For Ti4CN3 (P4/mmm), the strain along [001] under uniaxial stress is changed until the uniaxial stress comes to 5.89 GPa, within 0.60 GPa. Method: GFN1-xTB. Program: tblite. Runs are available only at -2, -1, +1 and +2 %.

The first run is at +1 %. It gives 2.93 GPa. The value is too low, and more stretching needs more tensile stress. So +2 % comes next. It gives 5.72 GPa. This meets the target of 5.89 GPa. No further runs.